**Selecting from crystals of space group Ia-3 a crystal with a wanted formation energy**

Exercise: which of 9 crystals of space group Ia-3 has a formation energy of -3.522 eV/atom, within 0.080 eV/atom? The formation energy is calculated with PBEsol in VASP 6.6.1, one candidate at a time.

Start from mean nearest-neighbour distance, known for each candidate from earlier calculations.

| candidate | mean nearest-neighbour distance (Å) |
|---|---|
| Mn2O3 | 1.92 |
| Sc2O3 | 2.08 |
| Gd2O3 | 2.28 |
| Ga2O3 | 1.95 |
| La2O3 | 2.40 |
| In2O3 | 2.14 |
| Y2O3 | 2.24 |
| Al2O3 | 1.86 |
| Co2O3 | 1.84 |

For crystals of space group Ia-3, earlier results show that those with a larger mean nearest-neighbour distance mostly have a lower formation energy, so the choice follows mean nearest-neighbour distance. The first candidate is In2O3, with a formation energy of -1.686 eV/atom. This is too high, so a crystal with a larger mean nearest-neighbour distance comes next: La2O3, with a mean nearest-neighbour distance of 2.40 Å. It gives -3.518 eV/atom. The search ends here: this crystal is the one sought, after two runs.